# The density of HfPbSO2 (P4/mmm) as a function of pressure

The aim is to find the pressure at which the density of HfPbSO2 (P4/mmm) reaches 9.287 g/cm³, within 0.030 g/cm³. This is determined by a series of PET-OMAD-S calculations in UPET. Within this study, a crystal can be evaluated at 0, 2.5, 5, 7.5 and 10 GPa only.

The first run, at 0 GPa, gives 8.776 g/cm³. The result up to this point is too low. Given that pressure raises the density, the setting 2.5 GPa is examined next. It gives 8.949 g/cm³. A linear estimate from the two latest runs gives approximately 7.4 GPa. The nearest available setting is 7.5 GPa, where the result is 9.271 g/cm³. This agrees with the target of 9.287 g/cm³ within the tolerance, and the search ends after three runs.